The target is a lattice parameter c of 4.77 Å for NiRuGe2 (P2_1), with a tolerance of 0.01 Å. The pressure is varied, and each setting is calculated with PBE in VASP 6.6.1. Only the values 0, 4, 8 and 12 GPa can be sampled in the calculations.

The search begins at 0 GPa, which gives 4.81 Å. The last value was too high. It is known that pressure usually shortens the lattice parameters. This points to 8 GPa as the next setting. The run gave 4.73 Å. A linear estimate from the last two runs puts the target near 4.0 GPa. The closest setting is 4 GPa. It gives 4.77 Å. This value is close enough to the target. The search is complete after three runs.